**Matching a wanted longitudinal speed of sound within a set of crystals of space group P3m1**

The aim is to find, among 11 crystals of space group P3m1, a crystal whose longitudinal speed of sound is 3.396 km/s to within 0.200 km/s. Candidates are calculated one after another using SevenNet-l3i5 in SevenNet. Each candidate is listed below together with its known mean atomic mass.

```
candidate    mean atomic mass (u)
MgCd2Hg3Se6                 110.4
Y2Sc3AlN6                    35.3
TiMo3CN3                     48.7
InCuAu2                     143.1
Ti2NbCN2                     38.1
GaInBiAs                    117.1
CoNiPt                      104.2
HfMoC                        95.5
LaLuSO2                      75.6
TiV4CN4                      32.0
NiCu2AuSn4                  107.2
```

The selection is guided by a trend seen in earlier results for crystals of space group P3m1: those with a higher mean atomic mass tend to have a lower longitudinal speed of sound.

1. Calculation begins with TiMo3CN3, which gives 7.514 km/s.
2. The value lies above the target. Moving to a higher mean atomic mass, the next choice is MgCd2Hg3Se6 (mean atomic mass: 110.4 u), with the result 3.167 km/s.
3. On a linear estimate from the last two results, a mean atomic mass of roughly 107.1 u is required. The nearest remaining candidate is NiCu2AuSn4, at 107.2 u, which yields 3.474 km/s.

This is the crystal that was sought, and the search ends here.